We sought the biaxial strain in the (001) plane at which the mean nearest-neighbour distance of ZrHfO4 (P-4m2) reaches 2.0493 Å, within 0.0020 Å, using PET-OMAD-S calculations in UPET. The calculations are limited to -1.2, 0, +1.2 and +2.4 %.

The first run, at 0 %, gave 2.0606 Å.

So far the result is too high. It is known that stretching a crystal usually moves its atoms apart. The search therefore moves to −1.2 %. There the value is 2.0486 Å.

This lies within the tolerance of the target value. No further runs are needed.